### Screening point defects in crystals that contain silicon for a target maximum gap near the Fermi level

Among 15 point defects in crystals that contain silicon, one with a maximum gap near the Fermi level of 4.22 eV, within 0.20 eV, is sought. Calculations use PBE in the unnamed code, one candidate per run. The change in volume per atom of each candidate is known from earlier calculations and is listed below.

| candidate | crystal structure | defect | change in volume (%) |
|---|---|---|---|
| Zn2SiGeAs4 | I-4 | Al-doped, cell of 32 atoms | 0.52 |
| SiO2 | P3_121 | 4.17% Al | 1.22 |
| ScInSi2O7 | C2 | Cd-doped, cell of 44 atoms | 0.94 |
| Si3N4 | P6_3/m | C-doped, cell of 42 atoms | 0.95 |
| Si3PbC4 | P3m1 | Ga-doped, cell of 32 atoms | -3.04 |
| Zn2SiSnO6 | R3 | Ag-doped, cell of 40 atoms | 2.65 |
| MgSiN2 | P3m1 | C-doped, cell of 36 atoms | 0.73 |
| SiGe2Sn3C6 | Cm | Ga-doped, cell of 36 atoms | 0.14 |
| Si2SnC3 | Cm | P-doped, cell of 24 atoms | -0.68 |
| ZrHfSiGeO8 | I-4 | Nb-doped, cell of 48 atoms | -0.64 |
| Si2N2O | Cmc2_1 | S-doped, cell of 40 atoms | 2.14 |
| Si7Ge4Sn | Cm | As-doped, cell of 24 atoms | -0.07 |
| SiGeO4 | Cmmm | Al-doped, cell of 48 atoms | 0.94 |
| Si7Ge | P-43m | 25% Ga | 0.04 |
| Si3GeO8 | C2/m | 4.17% F | 2.57 |

Earlier results for point defects in crystals that contain silicon show that those with a larger change in volume per atom mostly have a larger maximum gap near the Fermi level. This guides the choice of the next candidate. First run: SiO2 with 4.17% Al, giving 5.46 eV. To bring the value down, Ga-doped SiGe2Sn3C6 (change in volume per atom 0.14 %, so smaller) is tried: 1.28 eV. C-doped Si3N4 follows, chosen for its larger change in volume per atom of 0.95 %. Result: 2.76 eV. Search closed without a match after three runs. The results so far and the search rule indicate that the wanted crystal should have a change in volume per atom between 0.95 % and 1.22 %. None of the untried candidates falls in that interval. Closest result: SiO2 with 4.17% Al, at 5.46 eV.